Search among 12 crystals that contain bismuth for a formation energy of -2.1010 eV/atom, tolerance 0.0900 eV/atom. Each candidate run separately with r2SCAN+D3(BJ)-ATM in the unnamed plane-wave code.

Earlier calculations give the volume per atom of each candidate. They are listed below.

| candidate | volume per atom (Å³) |
|---|---|
| Ba2NbBiO6 (P4/mmm) | 15.69 |
| ThBi (CsCl type) | 30.16 |
| BiVO4 (I4_1/a) | 12.61 |
| Bi3Te2S (P-3m1) | 32.48 |
| Ba2TaBiO6 (R-3) | 15.67 |
| Bi4S3O3 (C2) | 21.69 |
| MgGeBi2 (I-42d) | 33.90 |
| K2TaBiO6 (Amm2) | 13.54 |
| Bi2SeO6 (Ccce) | 13.80 |
| Cd2Bi2BrClO4 (Pm) | 19.35 |
| LiBiTeO6 (Imma) | 15.31 |
| CdBiClO2 (P2_1/m) | 18.69 |

Earlier results on crystals that contain bismuth: volume per atom and formation energy mostly rise together. A larger volume per atom usually means a higher formation energy. This guides which candidate to try. Run 1 is Cd2Bi2BrClO4. Its formation energy comes out at -1.3841 eV/atom. Over target, so smaller volume per atom next. Candidate K2TaBiO6, volume per atom 13.54 Å³. Result: -2.0972 eV/atom. The crystal we looked for is found. The search ends.